The goal is a substitution energy of 1.950 eV, within 0.200 eV, among 14 lead-doped crystals. We calculate candidates one by one with MACE-MPA-0+D3(BJ) in MACE.

The table below lists the change in volume per atom of each candidate from earlier calculations.

```
candidate   crystal structure                                                                defect  change in volume (%)
BiSbTe2                  P3m1                                            Pb-doped, cell of 36 atoms                  0.51
MnAlFe2                  Immm  Pb-doped, +0.75% biaxial strain in the (100) plane, cell of 32 atoms                  1.67
InAlN2                   P3m1                                            Pb-doped, cell of 36 atoms                  1.00
Bi5SbSe6                 P3m1                                            Pb-doped, cell of 36 atoms                  0.17
GaTe                    P-6m2                                            Pb-doped, cell of 32 atoms                  1.57
GaInSeS                   R3m                                            Pb-doped, cell of 28 atoms                 -0.32
AlGa3O6                    R3                                            Pb-doped, cell of 40 atoms                  4.44
GaN               zinc blende                                            Pb-doped, cell of 54 atoms                  1.86
AlInCdO4                  R3m                                            Pb-doped, cell of 28 atoms                  5.05
Al2In3As4N                R3m                                            Pb-doped, cell of 30 atoms                  2.41
AlInO3                    R32                                            Pb-doped, cell of 40 atoms                  1.14
AlGa2In3P6                 Cm                                            Pb-doped, cell of 36 atoms                  2.18
GaIn3Se3S                P3m1    Pb-doped, +3% biaxial strain in the (0001) plane, cell of 32 atoms                  0.14
GaIn3S4                  P3m1                                            Pb-doped, cell of 32 atoms                  0.59
```

The choice of candidates follows earlier results for lead-doped crystals, in which those with a larger change in volume per atom mostly show a higher substitution energy.

1. Our first calculation, for Pb-doped Bi5SbSe6, yields -0.212 eV.
2. The result is too low. Next comes Pb-doped GaN, whose change in volume per atom is larger at 1.86 %, and it yields 3.721 eV.
3. From the last two points, a straight line gave about 1.10 % for the change in volume per atom at the target. Pb-doped AlInO3, with 1.14 %, was nearest among those left and gave 2.584 eV.
4. A straight line through the last two results puts the target at a change in volume per atom of about 0.74 %. Of the crystals left, Pb-doped GaIn3S4 comes nearest, with 0.59 %. It gives 1.254 eV.
5. Fitting a straight line to the last two results gives about 0.88 % for the change in volume per atom. The closest candidate left is Pb-doped InAlN2 (1.00 %), which yields 1.827 eV.

This is the crystal we look for, and no further candidates are needed.